We look for the share of Sb replaced by P that brings the lattice parameter a of Al5Sb4As (Cm) to 6.7333 Å, allowing a deviation of 0.0300 Å. Each run uses PET-OMAD-S in UPET 0.3.1. Calculations can only be carried out at the following settings: 0, 37.5, 62.5, 75 and 100 %.

The first run, at 75 %, gives 6.9235 Å. Since the result is too high and one point alone does not give a direction, a second run follows at 100 %. The result is 6.7501 Å. Since this value lies within the tolerance, no further run is needed.